Question: which of 9 crystals that contain lithium has an effective hole mass of 1.9 mₑ, within 0.1 mₑ? The effective hole mass is calculated with RPBE in GPAW, one candidate at a time. The geometries used here were relaxed with PBE beforehand.

The table lists the band gap of each candidate, as known from earlier calculations.

| candidate | structure | band gap (eV) |
|---|---|---|
| Li2Al2SiGe3O12 | P1 | 3.76 |
| LiGaS2 | R3m | 0.82 |
| Li2TaNbO6 | P4/m | 2.07 |
| LiNbO3 | R-3c | 2.50 |
| Li2In2SiGe3O12 | P1 | 2.82 |
| NaLiTaNbO6 | R3 | 3.23 |
| Li2TaNbS6 | R3 | 1.18 |
| LiInS2 | R3m | 0.80 |
| Li2TaNbSe6 | R3 | 0.64 |

For crystals that contain lithium, earlier results suggest that the effective hole mass is mostly larger where the band gap is larger, so the choice follows the band gap. Starting with Li2TaNbSe6, the calculated effective hole mass is 0.6 mₑ. Since the result falls short of the target, the next candidate is chosen with a larger band gap. This is Li2TaNbO6, with a band gap of 2.07 eV, and its calculation yields 1.8 mₑ. That matches the target of 1.9 mₑ, so this is the crystal sought, found after two runs.